### Finding the pressure that gives AlGaIn2S6 (P-6m2) a target volume per atom

This work finds, by PBEsol calculations with VASP, the pressure for which the volume per atom of AlGaIn2S6 (P-6m2) equals 20.00 Å³ to within 0.08 Å³. Runs are available at 0, 1, 2 and 4 GPa and at no intermediate values.

Initially, at 0 GPa, the value is 20.65 Å³. The value so far is too high. Since pressure lowers the volume per atom, the next run uses 1 GPa and gives 20.41 Å³.

From a straight line through the two latest results, the target lies near 2.7 GPa. We use 2 GPa, the closest setting, and obtain 20.18 Å³. The last step went the right way but not far enough, so 4 GPa is next. It gives 19.77 Å³. Between the adjacent settings 2 GPa and 4 GPa, the results enclose the target of 20.00 Å³. Neither lies within the tolerance, however. The best available setting is 2 GPa, giving 20.18 Å³. A linear estimate puts the target at roughly 2.9 GPa.